The task is to find the biaxial strain in the (0001) plane at which AlInO3 (R3c) has a density of 5.89 g/cm³, within 0.02 g/cm³. Calculations with PBE, run in VASP 6.6.1, provide the answer. The available runs cover -2, -1, 0, +1 and +2 % and nothing in between.

We start at 0 % and obtain 5.98 g/cm³.
So far the result is too high, and stretching a crystal usually lowers its density. That points the search toward +1 %, where the value becomes 5.90 g/cm³.
This lies close enough to the target to end the search.